# Lattice parameter c of W2Mo2Se5S3 (P3m1) as a function of pressure

The pressure required for W2Mo2Se5S3 (P3m1) to have a lattice parameter c of 24.9099 Å, within a tolerance of 0.0600 Å, is found through a series of LDA calculations in SIESTA. Runs can be carried out at 0, 2, 4, 6 and 8 GPa, and at no other setting.

At 4 GPa, the initial run gives 24.0914 Å.
The value obtained so far is too low. Since pressure usually shortens the lattice parameters, the next run uses 2 GPa, which gives 24.4132 Å.
A straight line through the last two runs reaches the target at about -1.1 GPa. The nearest available setting is 0 GPa, which gives 24.8822 Å.
The result therefore matches the target of 24.9099 Å within the tolerance, and no further runs are needed.